### Selecting among films with (11-20) faces that contain selenium by minimum direct gap

Among 14 films with (11-20) faces that contain selenium, we look for one with a minimum direct gap of 2.47 eV, to within 0.07 eV. Candidates are calculated one after another with PBEsol in VASP. Previous calculations supply the mean nearest-neighbour distance for all candidates. They are collected in the following table.

| candidate | crystal structure | film | mean nearest-neighbour distance (Å) |
|---|---|---|---|
| MgSe(11-20) | wurtzite | 10.5 Å | 2.53 |
| SnPb4Se3S2(11-20) | R-3m | 4.2 Å | 2.72 |
| Cd3Se2S(11-20) | P-3m1 | 3.9 Å | 2.53 |
| Y3Al3Se2O7(11-20) | – | 8 Å, Se at the surface | 2.01 |
| ZnHgSe2(11-20) | R3m | 6.2 Å | 2.46 |
| SnPbTeSe(11-20) | R3m | 6.6 Å | 2.80 |
| CdPbSeS(11-20) | R3m | 4.0 Å | 2.58 |
| CdHg2Se3(11-20) | P3m1 | 4.3 Å | 2.57 |
| Zn2Cd2SeS3(11-20) | – | 8 Å, Se at the surface | 2.35 |
| MgSnPbSe3(11-20) | P3m1 | 4.1 Å | 2.67 |
| ZnCdTeSe(11-20) | R3m | 8.6 Å | 2.50 |
| MgZn2Se3(11-20) | P3m1 | 4.1 Å | 2.39 |
| ZnHgTeSe(11-20) | P3m1 | 4.3 Å | 2.47 |
| Zn3SeS2(11-20) | R3m | 5.8 Å | 2.29 |

The choice of candidate rests on a trend from earlier results for films with (11-20) faces that contain selenium. Those with a larger mean nearest-neighbour distance mostly show a smaller minimum direct gap.

For the first candidate, SnPb4Se3S2(11-20), the result is 1.39 eV.

The value falls short of the target. A crystal with a smaller mean nearest-neighbour distance is next, MgZn2Se3(11-20) with 2.39 Å, and it gives 2.48 eV.

This is the crystal sought. It was found after two runs.